This search looks for the share of In replaced by Ti at which the formation energy of In2O3 (R-3c) hits −2.2324 eV/atom to within 0.0700 eV/atom, using PBEsol as implemented in Quantum ESPRESSO. The setup allows runs at 0, 25, 50, 75 and 100 % and at nothing in between.

Our first setting is 75 %. It gives −2.5678 eV/atom.

Too low, but one point says nothing about the direction. A second run at 50 % gives −2.2321 eV/atom.

This is close enough to the target of −2.2324 eV/atom, and the search stops after two runs.